At which biaxial strain in the (0001) plane does the density of In6Sb5As (P3m1) come to 5.620 g/cm³? We accept results within 0.010 g/cm³. The calculations use PBEsol+D3(BJ) in SIESTA 5.4.2. The runs are limited to 0, +1, +2 and +3 %.

The first result, at +1 %, is 5.694 g/cm³. The result was too high, so the setting had to change. From physics, stretching a crystal usually lowers its density. This points to +3 %, which gave 5.545 g/cm³. A straight line through the last two runs reaches the target at about +2.0 %. The nearest setting we can use is +2 %. It gives 5.619 g/cm³. So the target of 5.620 g/cm³ is met within the tolerance. It took three runs.